# Mean nearest-neighbour distance of GaInSb2 (P-4m2) as a function of strain along [110] under uniaxial stress

Calculations with UPET at the PET-OMat-S level are used to find the strain along [110] under uniaxial stress at which GaInSb2 (P-4m2) has a mean nearest-neighbour distance of 2.7581 Å ± 0.0006 Å. The permitted settings are -2, -1, 0, +1 and +2 %. No other values can be requested.

At -2 %, the first calculation yields 2.7488 Å.

-1 % is chosen next. The value so far is too low, and stretching a crystal usually moves its atoms apart. The run with -1 % gives 2.7516 Å.

The last two runs, joined by a straight line, give an estimate of +1.3 %. At +1 %, the nearest setting available, the result is 2.7581 Å.

This value meets the target within the tolerance, and the search is finished after three runs.

The runs described above are listed below in the order in which they were made.

```
strain (%),mean nearest-neighbour distance (Å)
-2,2.7488
-1,2.7516
1,2.7581
```